Pressure that gives Fe3Pt (Cu3Au type) the wanted change in volume per atom

Calculations with RPBE in GPAW are used to find a suitable pressure for Fe3Pt (Cu3Au type). The target is a change in volume per atom of -1.76 %. The tolerance is 0.20 %. The available settings are limited to 3, 6, 9 and 12 GPa.

A first calculation is made at 9 GPa. It returns -4.91 %.

The value is too low. One run is not enough to know which way to go. A second run at 6 GPa provides this. It gives -3.45 %.

The linear estimate through the two latest points is 2.5 GPa. Rounded to an available setting, this is 3 GPa. The calculation there gives -1.82 %.

The result -1.82 % at 3 GPa meets the target. In total, three runs were made.

The following table summarizes every run. Rows follow the order in which the runs were made.

| pressure (GPa) | change in volume (%) |
|---|---|
| 9 | -4.91 |
| 6 | -3.45 |
| 3 | -1.82 |